We look for the pressure at which ZrTiGe2 (Pmmn) has a lattice parameter c of 4.809 Å. A deviation of up to 0.008 Å is accepted. Each run is a PBEsol calculation with Quantum ESPRESSO. Only the settings 0, 3, 6 and 9 GPa are available for runs.

We start at 0 GPa. The result is 4.871 Å.

The search stands at a value that is too high. It is known that pressure usually shortens the lattice parameters. Following that, the next setting is 3 GPa. It gives 4.810 Å. That is close enough to 4.809 Å. We stop after two runs.